# Finding the biaxial strain in the (0001) plane that gives WS2 (P6_3/mmc) a chosen minimum direct gap

For WS2 (P6_3/mmc), we look for the biaxial strain in the (0001) plane that gives a minimum direct gap of 1.625 eV, to within 0.030 eV. Each run is an LDA calculation in GPAW. The crystal structures used here had been relaxed beforehand with PBE+D3(BJ). We can carry out runs at -1.5, 0, +1.5 and +3 % and at no other settings.

We begin at 0 % and obtain 1.835 eV. Too high, then. One point says nothing about direction, so we add a run at -1.5 % and obtain 2.054 eV.

By a straight-line estimate from the two latest runs, we need about +1.4 %. The closest setting is +1.5 %, which gives 1.643 eV. The search is finished, since this value is close enough to 1.625 eV. It took three runs.